Which of 11 crystals of space group Imm2 has an effective hole mass of 1.429 mₑ, within 0.050 mₑ? The effective hole mass is calculated with r2SCAN in the unnamed plane-wave code, one candidate at a time. We start from known values. The band gap of each candidate has been calculated before, and the table shows the results.

```
candidate    band gap (eV)
Al2Ga2InAs5           1.18
Al2Ga2InN5            1.92
Cd3TeSeS              0.96
Al5SbAs4              1.24
Al5Sb3As2             1.28
Al2Ga3Sb4As           0.67
Al2Ga2InP5            1.74
NaLi3Cu4O4            1.57
SiGe2SnO8             2.68
Ag2GeTeS2             0.40
Al2GaB2As5            0.67
```

For crystals of space group Imm2, earlier results suggest that the effective hole mass tends to be larger when the band gap is larger. We let this guide the search.

Our first choice is Al2Ga3Sb4As, which gives 0.121 mₑ.

The result is below the target. The next candidate should have a larger band gap, so we take Al5Sb3As2 (1.28 eV) and obtain 0.330 mₑ.

Since the value is too low, we look for a larger band gap. Al2Ga2InN5, at 1.92 eV, gives 0.580 mₑ.

We are below the target, so we move to SiGe2SnO8, with a larger band gap of 2.68 eV. Its result is 1.408 mₑ.

Since this crystal meets the target, the search is finished after four runs.